The task is to find the pressure at which Ba3Hf3Al2 (P-4m2) has a mean nearest-neighbour distance of 3.188 Å, within 0.004 Å, using PBEsol in VASP 6.6.1. Calculations are available only at the following settings: 0, 1.5, 3 and 6 GPa.

The first run, at 0 GPa, gives 3.223 Å. The result is too high, and because pressure usually brings the atoms closer together, the next setting is 3 GPa. It yields 3.176 Å. The target lies between the results at 0 GPa and 3 GPa, so the next run is at 1.5 GPa. It gives 3.198 Å. Between the adjacent settings 1.5 GPa and 3 GPa the result passes through 3.188 Å, but neither setting gives a value within the tolerance. The best available choice is 1.5 GPa, at 3.198 Å. The target would be reached at about 2.2 GPa on a straight line between the two results.

The complete sequence of runs is summarised below.

| pressure (GPa) | mean nearest-neighbour distance (Å) |
|---|---|
| 0 | 3.223 |
| 3 | 3.176 |
| 1.5 | 3.198 |